Searching point defects in crystals that contain bismuth for a target defect formation energy

The aim is to find, among 13 point defects in crystals that contain bismuth, one whose defect formation energy is 2.586 eV within 0.200 eV. Candidates are done one at a time, with PBE in Quantum ESPRESSO.

For each candidate, the outward shift of the neighbours is already known from earlier calculations. The values follow.

```
candidate,crystal structure,defect,mean outward shift of neighbours (Å)
Bi2SeO2,I4/mmm,"Bi-on-Se antisite, cell of 25 atoms",0.009
La4BiSb,I4mm,"Sb vacancy, cell of 29 atoms",0.027
LuBi2ClO4,P4/mmm,"Bi vacancy, cell of 31 atoms",0.275
Li5Bi,R32,"Li vacancy (next to 3 Bi and 9 Li), cell of 23 atoms",-0.035
CuBiSeO,P4/nmm,"Bi-on-Cu antisite, cell of 32 atoms",0.220
La2TiBiO6,R3,"La vacancy (site 2 of 2), cell of 29 atoms",0.344
ScAlBi2O6,R3,"Sc-on-Bi antisite (site 2 of 2), cell of 30 atoms",-0.188
In5Bi,R-3m,"In vacancy (10-fold site), cell of 23 atoms",-0.045
GeBi2Te4,–,"Te-on-Bi antisite, sheet, cell of 28 atoms",0.110
Ba2TaBiO6,I4/m,"O vacancy (5-fold site), cell of 29 atoms",0.095
NaBi,P4/mmm,"Na vacancy, cell of 31 atoms",-0.070
BiSbAs2O10,P-1,"O vacancy (site 2 of 5), cell of 27 atoms",-0.192
BiFeO3,R3c,"Bi vacancy, cell of 29 atoms",0.251
```

The candidates are point defects in crystals that contain bismuth. In earlier results for such crystals, a larger outward shift of the neighbours mostly went with a higher defect formation energy. This rule guides the search. The search starts with the Te-on-Bi antisite in GeBi2Te4, whose defect formation energy is 1.322 eV. The result lies below the target. Next is the Bi-on-Cu antisite in CuBiSeO, with a larger outward shift of the neighbours of 0.220 Å. It gives 2.608 eV. This crystal meets the target of 2.586 eV. The search stops here.